## Finding the pressure that gives V2Sb2P3Cl3 (Pmm2) the right maximum atomic spin moment

To settle which pressure yields a maximum atomic spin moment of 1.69 μB for V2Sb2P3Cl3 (Pmm2), within 0.01 μB, a series of AM05 calculations was run in SIESTA 5.4.2. Because runs can only be performed at 0, 0.5, 1, 1.5 and 2 GPa, the question comes down to choosing among these settings.

The first run, at 0 GPa, gives 1.86 μB. The search began at the edge of the range, where the result turned out too high. That narrowed the options to settings on one side only, and the following run, with 0.5 GPa, gives 1.80 μB. A linear estimate from the last two runs points to roughly 1.42 GPa, so the next run uses the nearest available setting, 1.5 GPa, and yields 1.69 μB. That falls inside the tolerance, which brings the search to a close.